The aim is to find the pressure at which CoSO4 (Cmcm) has a maximum zone-centre phonon frequency without LO shift of 1152 cm⁻¹ (within 1 cm⁻¹), using PET-OMat-S calculations carried out with UPET. At 0, 1.5, 3 and 4.5 GPa, and at no other setting, runs could be performed.

At 3 GPa, the initial value is 1166 cm⁻¹. This is above the target, and since a single run does not show which direction to take, a second run follows at 1.5 GPa, giving 1160 cm⁻¹. The linear estimate based on the last two runs is about -0.5 GPa. Running at the nearest available setting, 0 GPa, yields 1152 cm⁻¹. With this value inside the tolerance, the search is complete.